At what strain along [010] under uniaxial stress does the band gap of BN (Fmm2) come to 3.27 eV, give or take 0.01 eV? This search answers the question with LDA calculations run in FLEUR MaX-R8.1. All calculations start from structures previously relaxed with rev-vdW-DF2. Runs are available at -2, -1, 0, +1 and +2 % and at no other settings.

The first run, at 0 %, gives 3.21 eV.

The result is lower than wanted. Which way to move is not yet known from one run, so the next calculation is at +2 %. It gives 3.33 eV.

Fitting a straight line through the last two runs, we expect the target near +1.0 %. The closest setting available is +1 %, and there the result is 3.27 eV.

This is within the tolerance, so the search is complete.

The following table gathers the runs described above, kept in the order in which they were done.

```
strain (%)	band gap (eV)
0	3.21
2	3.33
1	3.27
```